## Search for a target volume per atom among crystals that contain sulfur

Calculations with HSE06 in VASP are used to find which of 12 crystals that contain sulfur has a volume per atom of 12.3 Å³ to within 0.5 Å³, treating one candidate at a time.

For all candidates, the mean atomic mass is available beforehand, as listed below.

```
candidate,structure,mean atomic mass (u)
Mg2ScCuS4,Amm2,36
GaCuS2,R-3m,49
Be4S3O,P-43m,19
CdS,P3m1,72
CdCu2GeS4,I-42m,55
CuAg5As2S8,C2,63
Pb2TeS,R-3m,144
Cu2SiS3,Cc,42
AlGaAg2S4,P222_1,55
CdAg2SnS4,Pmn2_1,72
BaS2,Immm,67
Ca2Pb2BiSbS,I4mm,122
```

Earlier results show a trend for crystals that contain sulfur: those with a higher mean atomic mass mostly have a larger volume per atom. Candidates are chosen with this in mind. The first candidate is Cu2SiS3, with a calculated volume per atom of 17.7 Å³. The result lies above the target. Moving to a lower mean atomic mass, the next candidate is Be4S3O (19 u), which gives 12.1 Å³. This crystal is therefore the one sought, and the search ends here.